Search over pressure for AlAs (zinc blende). Target change in volume per atom: -2.6 % within 0.1 %. Each run is a PBEsol calculation in Quantum ESPRESSO. The available settings are 0.5, 1, 1.5 and 2 GPa. No others can be run.

First setting 0.5 GPa. The value comes out as -0.7 %. An extreme setting was used for the first run. The value it gave was too high. The search can only move one way from there. 1 GPa came next. It gave -1.3 %. By a straight line through the last two results, the target lies near 2.08 GPa. 2 GPa is the closest setting available. It yields -2.6 %. The value is within the tolerance. The target was -2.6 %. Runs made: three runs.

All runs are listed below in the order they were made.

```
pressure (GPa)  change in volume (%)
0.5                             -0.7
1                               -1.3
2                               -2.6
```